Calculations with PBE in VASP 6.6.1, done one candidate at a time, are used to find which of 17 crystals that contain molybdenum has a volume per atom of 23.82 Å³ within 0.50 Å³. Below, the candidates appear with their mean atomic mass, which is known in advance.

| candidate | mean atomic mass (u) |
|---|---|
| VMoN2 (Pmm2) | 43.73 |
| Zr3MoN4 (P-6m2) | 53.21 |
| VMo4 (Fmmm) | 86.95 |
| NbAlMoC (P-6m2) | 56.96 |
| MnMoPb4 (P6_222) | 163.28 |
| TaNbMoP3 (P3m1) | 77.12 |
| ZrHfW2Mo2 (Imm2) | 138.22 |
| TiNbMo4 (P2/m) | 87.43 |
| MoO2 (I4/m) | 42.65 |
| AlMoN2 (P-3m1) | 37.74 |
| TiMo (P4/mmm) | 71.91 |
| Au3Pt3Mo2 (P4mm) | 171.01 |
| TiAlWMo (F-43m) | 88.66 |
| Li4Ru3MoP4 (Amm2) | 45.90 |
| Ta4NbMoC2N4 (P3m1) | 82.73 |
| MoPb2 (P6_222) | 170.12 |
| Pt2MoSi3 (Pmc2_1) | 95.06 |

Among crystals that contain molybdenum, a higher mean atomic mass has mostly gone with a larger volume per atom in earlier results, and the search uses this to choose. For Li4Ru3MoP4, the first candidate, the calculation gives 15.60 Å³. Since the result falls short of the target, MnMoPb4 follows, its mean atomic mass being higher at 163.28 u. The result is 23.50 Å³. This crystal matches the target of 23.82 Å³ and is the one that was looked for. The search ends after two runs.